In this example, the pressure is sought at which the lattice parameter c of SbSeS (C2/m) reaches 11.2647 Å, within 0.0100 Å. The question is answered by calculations with PBE+D3(BJ) in VASP 6.6.1. Runs are restricted to a fixed set of settings, namely 0, 0.5, 1 and 1.5 GPa.

A value of 11.1775 Å is found in the first run, which is made at 1 GPa. A value that is too low has been obtained. As pressure usually shortens the lattice parameters, the next run is made at 0 GPa. This run yields 11.3454 Å. By a linear estimate through the last two points, about 0.48 GPa would be needed. The run is therefore made at 0.5 GPa, the nearest available setting, and gives 11.2583 Å. This is within the tolerance, so the search is complete.

In the following table, the runs are shown in the sequence in which they were made.

\begin{tabular}{lr}
\hline
pressure (GPa) & c (Å) \\
\hline
1 & 11.1775 \\
0 & 11.3454 \\
0.5 & 11.2583 \\
\hline
\end{tabular}